The task here is to find the biaxial strain in the (0001) plane at which the density of Al2CdSnO6 (P-3m1) comes to 5.45 g/cm³, within 0.01 g/cm³. We answer it by calculation with rev-vdW-DF2 in VASP. Calculations are available only at the following settings: -1.5, -0.75, 0, +0.75 and +1.5 %.

Starting at 0 %, we find 5.38 g/cm³. That lies below the target, but from one point we cannot yet tell the direction. A second run at −1.5 % gives 5.35 g/cm³. The last step went the wrong way, so the next run is made on the other side, at +0.75 %. It gives 5.41 g/cm³. The last two runs, joined by a straight line, point to roughly +2.25 %. At +1.5 %, the nearest available setting, the result is 5.45 g/cm³. This lies within the tolerance of the target, so the search ends after four runs.